At what pressure does the lattice parameter b of W3MoO12 (Cm) come to 10.57 Å, to within 0.01 Å? I looked for it with r2SCAN, run in VASP. I can only run it at 0, 2.5, 5 and 10 GPa.

I started at 0 GPa. That gives 10.74 Å. The current value is too high. The relevant fact here is that pressure usually shortens the lattice parameters. Following it, the next setting is 2.5 GPa. That run gives 10.69 Å. Drawing a straight line through the last two points puts the target near 8.5 GPa. The nearest setting I can use is 10 GPa. It gives 10.57 Å. That is close enough to the target of 10.57 Å, and I stopped there.